The goal is a lattice parameter c of 6.451 Å, within 0.010 Å, for MgSe (wurtzite). The setting to adjust is the share of Se replaced by S, and each run uses PBEsol in Quantum ESPRESSO 7.5. Keep in mind that calculations are possible at 0, 33.3, 50, 83.3 and 100 % only.

A first calculation at 33.3 % yields 6.654 Å. Next, to find out which way to move from a value that is too high, we run at 0 %: 6.783 Å.

Taking a straight line through the last two points, the target falls at about 86 %. Running at the nearest setting, 83.3 %, gives 6.476 Å. The last step went the right way but not far enough, so the next run is at 100 %. It gives 6.418 Å. No setting meets the tolerance. The target of 6.451 Å lies between the results for 83.3 % and 100 %, two neighbouring settings, but neither is close enough. The closer one is 83.3 %, with 6.476 Å. A straight line between the two results reaches 6.451 Å at about 90 %.

Below, each run appears in the order it was made.

```
share replaced (%)  c (Å)
33.3                6.654
0                   6.783
83.3                6.476
100                 6.418
```